Using PBE in CP2K 2026.2, I searched for the biaxial strain in the (001) plane at which the density of NbO2 (I4_1/amd) equals 5.590 g/cm³, within a tolerance of 0.030 g/cm³. As it stands, we can compute results at -3, -1.5, 0, +1.5 and +3 % and at no other settings.

The first run, at 0 %, gave 5.737 g/cm³.

It is known that stretching a crystal usually lowers its density. As the value was too high, the next run used +3 %, and the result was 5.460 g/cm³.

A linear estimate based on the last two runs gives about +1.6 %, so I took the nearest available setting, +1.5 %. It gave 5.596 g/cm³.

As this is within the tolerance, no further runs were needed. The search took three runs in total.